ScAl2GaN4 (P-42m): reaching a target density by varying the biaxial strain in the (001) plane

Here I looked for the biaxial strain in the (001) plane that gives ScAl2GaN4 (P-42m) a density of 3.836 g/cm³, allowing a deviation of 0.004 g/cm³. All runs used PW91 in VASP. Keep in mind that we can only run the calculations at 0, +1.2, +2.4 and +3.6 %, so the answer has to be one of those settings.

At +1.2 %, the starting point, the result is 3.890 g/cm³. The current result is too high, and stretching a crystal usually lowers its density. Putting those two together, the next setting to try was +3.6 %. It gave 3.837 g/cm³. That meets the target: at +3.6 % the value is 3.837 g/cm³, close enough to 3.836 g/cm³. It took two runs in all.